Candidates for a target substitution energy among chlorine-doped crystals

This memo records a search among 12 chlorine-doped crystals for a substitution energy of -0.707 eV within 0.100 eV, calculating one candidate at a time with SevenNet-l3i5 in SevenNet. Change in volume per atom for each candidate, from earlier calculations:

```json
[
  {"candidate": "Pb2TeS", "crystal structure": "R-3m", "defect": "Cl-doped, cell of 28 atoms", "change in volume (%)": 1.540},
  {"candidate": "AlAgO2", "crystal structure": "P6_3/mmc", "defect": "Cl-doped, cell of 32 atoms", "change in volume (%)": 4.019},
  {"candidate": "ThSiS", "crystal structure": "I4/mmm", "defect": "Cl-doped, cell of 30 atoms", "change in volume (%)": 0.242},
  {"candidate": "Mg4P2Se", "crystal structure": "P4/mmm", "defect": "Cl-doped, cell of 28 atoms", "change in volume (%)": 0.402},
  {"candidate": "ZnCuO2", "crystal structure": "P3m1", "defect": "Cl-doped, cell of 36 atoms", "change in volume (%)": 3.535},
  {"candidate": "Te", "crystal structure": "P3_121", "defect": "Cl-doped, cell of 27 atoms", "change in volume (%)": 1.082},
  {"candidate": "CdO", "crystal structure": "rock salt", "defect": "Cl-doped, cell of 32 atoms", "change in volume (%)": 3.275},
  {"candidate": "BP", "crystal structure": "wurtzite", "defect": "Cl-doped, cell of 72 atoms", "change in volume (%)": -0.034},
  {"candidate": "PtIrO4", "crystal structure": "Cmmm", "defect": "Cl-doped, cell of 24 atoms", "change in volume (%)": 3.243},
  {"candidate": "KLaTi2O6", "crystal structure": "P4/mmm", "defect": "Cl-doped, cell of 40 atoms", "change in volume (%)": 3.211},
  {"candidate": "LuGaIn2O6", "crystal structure": "R3", "defect": "Cl-doped, cell of 40 atoms", "change in volume (%)": 2.932},
  {"candidate": "GeSnO4", "crystal structure": "Cmmm", "defect": "Cl-doped, cell of 24 atoms", "change in volume (%)": 7.247}
]
```

Guide for chlorine-doped crystals: a larger change in volume per atom mostly means a higher substitution energy, according to earlier results.

The search starts with Cl-doped Te, which gives -0.581 eV. Since the value exceeds the target, Cl-doped Mg4P2Se is chosen next for its smaller change in volume per atom of 0.402 %. Result: -0.775 eV. This crystal satisfies the requirement, so no further candidates are checked. Total: two runs.